# Pressure and the band gap of SrS (rock salt)

The task is to find the pressure that brings the band gap of SrS (rock salt) to 2.20 eV. A deviation of up to 0.02 eV is accepted. We use PBEsol in VASP 6.6.1. The calculations can be done at 0, 2, 4, 6 and 8 GPa only.

We start at 0 GPa. The result is 2.28 eV. The search started from an extreme setting. That run gave a value that was too high. All remaining settings therefore lie on one side. The next choice was 2 GPa, which gave 2.19 eV. The result lies within the tolerance. No further runs are needed.